### Finding the pressure at which NaAuBr2 (R-3m) reaches a target minimum direct gap

The aim was to find the pressure that brings the minimum direct gap of NaAuBr2 (R-3m) to 1.472 eV, within a tolerance of 0.005 eV, on the basis of r2SCAN calculations carried out in VASP. Runs can be carried out only at 0, 0.5, 1 and 2 GPa, with no intermediate settings.

Starting at 0.5 GPa, we obtain 1.450 eV.

With the value below the target and only one point available, we added a run at 2 GPa, which yields 1.525 eV.

The linear estimate based on the last two runs is about 0.94 GPa, and the closest setting that can be used, 1 GPa, gives 1.475 eV.

Since this is within the tolerance, the search is complete after three runs.